This search varies the pressure for ZnAl2GeO6 (P-6m2). The target density is 4.719 g/cm³, within 0.008 g/cm³. Each run is a calculation with r2SCAN+D3(BJ) in VASP 6.6.1. Runs are possible only at 0, 1.5, 3 and 4.5 GPa.

At 0 GPa, the first run gives 4.665 g/cm³.

The value so far is too low. Since pressure raises the density, the next setting is 1.5 GPa. It gives 4.722 g/cm³.

This is close enough. The search stops.